How to screen crystals that contain indium for a target Young's modulus

Here we look for a crystal with a Young's modulus of 181 GPa, within 6 GPa, among 11 crystals that contain indium. One candidate at a time is calculated with SevenNet-0 using SevenNet. The table below collects the formation energy for all candidates, known from earlier calculations.

```
candidate	formation energy (eV/atom)
GaIn6Sb7 (R3m)	-0.11
ScInN2 (P-4m2)	-0.83
InAg5AsO6 (P312)	-0.67
In6SbAsP4 (C222)	-0.18
ScAlInN3 (P3m1)	-0.86
ScGa2InS6 (R3)	-0.82
ScAl2InN4 (P-42m)	-1.06
In2Au3SnBi3 (P3m1)	-0.13
ScAlInBiO6 (R3)	-2.22
Sc6AlInN8 (C2/m)	-1.57
InNiCuSb (Pm)	-0.08
```

For crystals that contain indium, earlier results show a common pattern: when the formation energy is higher, the Young's modulus is mostly lower. Let's use that to pick candidates.

1. We begin with In2Au3SnBi3. Its calculated Young's modulus is 21 GPa.
2. This is too low, so a crystal with a lower formation energy is taken next: Sc6AlInN8, with -1.57 eV/atom. It gives 284 GPa.
3. Using a straight line through the two latest results, the estimate is a formation energy of about -1.01 eV/atom. Of the candidates left, ScAl2InN4 (-1.06 eV/atom) is closest, and its result is 185 GPa.

This is the crystal we were looking for, so the search is finished.